At which biaxial strain in the (11-20) plane does the mean nearest-neighbour distance of Ti (P6/mmm) come to 2.6454 Å, within 0.0030 Å? This is answered by PBEsol calculations carried out in VASP. Only -1.6, -0.8, 0, +0.8 and +1.6 % are supported as settings for new runs.

At 0 %, a value of 2.6699 Å is obtained.

It is known that stretching a crystal usually moves its atoms apart. With the current value too high, -1.6 % was therefore chosen next, and 2.6200 Å was obtained.

From a straight line through the last two results, the target is expected at about -0.79 %. The run at -0.8 %, the nearest possible, gives 2.6453 Å.

This result lies within the tolerance of the target value, so no further runs were made.